Among 14 crystals that contain germanium, one is to be found whose formation energy equals −1.8415 eV/atom within a tolerance of 0.1000 eV/atom. The candidates are calculated one after another, with PBE in ABINIT. The mean nearest-neighbour distance of each candidate is known from earlier calculations and is listed in the table below.

```json
[
  {"candidate": "CsGeBr2Cl (Cm)", "mean nearest-neighbour distance (Å)": 2.78},
  {"candidate": "MgZnGe2O6 (R3)", "mean nearest-neighbour distance (Å)": 1.92},
  {"candidate": "TiGe (zinc blende)", "mean nearest-neighbour distance (Å)": 2.53},
  {"candidate": "GeO2 (rutile)", "mean nearest-neighbour distance (Å)": 1.89},
  {"candidate": "SrGeN2 (P4/nmm)", "mean nearest-neighbour distance (Å)": 2.06},
  {"candidate": "CaGe2 (CdI2 type)", "mean nearest-neighbour distance (Å)": 2.73},
  {"candidate": "Si3GeO8 (Immm)", "mean nearest-neighbour distance (Å)": 1.79},
  {"candidate": "CsGeBr3 (R3m)", "mean nearest-neighbour distance (Å)": 2.86},
  {"candidate": "HfGeO4 (I4_1md)", "mean nearest-neighbour distance (Å)": 1.93},
  {"candidate": "CaMgGe2O6 (R-3)", "mean nearest-neighbour distance (Å)": 1.95},
  {"candidate": "SiGe (wurtzite)", "mean nearest-neighbour distance (Å)": 2.42},
  {"candidate": "ZrHfGe2O8 (I-4)", "mean nearest-neighbour distance (Å)": 1.85},
  {"candidate": "CsGeBrCl2 (Cm)", "mean nearest-neighbour distance (Å)": 2.74},
  {"candidate": "SiGe (zinc blende)", "mean nearest-neighbour distance (Å)": 2.42}
]
```

Among crystals that contain germanium, a larger mean nearest-neighbour distance has mostly been found to go with a higher formation energy. The choice of candidates is guided accordingly.

A first calculation is made for SiGe (zinc blende), giving 0.0269 eV/atom.

As the result is too high, Si3GeO8 is taken next, its mean nearest-neighbour distance of 1.79 Å being smaller. The calculation gives −2.3174 eV/atom.

From a linear estimate based on the last two results, the target should be met at a mean nearest-neighbour distance near 1.92 Å. The closest candidate left is MgZnGe2O6, with 1.92 Å, for which −1.8005 eV/atom is obtained.

This crystal meets the target within the tolerance, and no further candidates are examined after three runs.